# Which of the crystals that contain lithium has the wanted heat capacity at 300 K

Among 8 crystals that contain lithium, one with a heat capacity at 300 K of 19.02 J/(K·mol of atoms), within 0.07 J/(K·mol of atoms), is sought. Calculations with PET-OMAD-S in UPET are run one candidate at a time.

The table below shows the mean nearest-neighbour distance for each candidate. The values come from earlier calculations.

```
candidate           mean nearest-neighbour distance (Å)
LiSbTe2 (R-3m)                                     2.99
BaLiAs (P6_3/mmc)                                  2.91
BaLiP (P6_3/mmc)                                   2.84
BaLiSb (P6_3/mmc)                                  3.08
Li2InAg (F-43m)                                    2.81
LiAl2Pd (Heusler)                                  2.62
LiO (P6_3/mmc)                                     1.78
Li4Zn4AsP3 (P-43m)                                 2.47
```

Earlier results for crystals that contain lithium show a trend. Those with a larger mean nearest-neighbour distance mostly have a higher heat capacity at 300 K. We use this to guide the choice. For LiAl2Pd, the first candidate, the calculated heat capacity at 300 K is 22.23 J/(K·mol of atoms). The result is above the target. The next choice is LiO, with a smaller mean nearest-neighbour distance of 1.78 Å. It gives 19.07 J/(K·mol of atoms). The value fits the target within the tolerance. The search ends after two runs.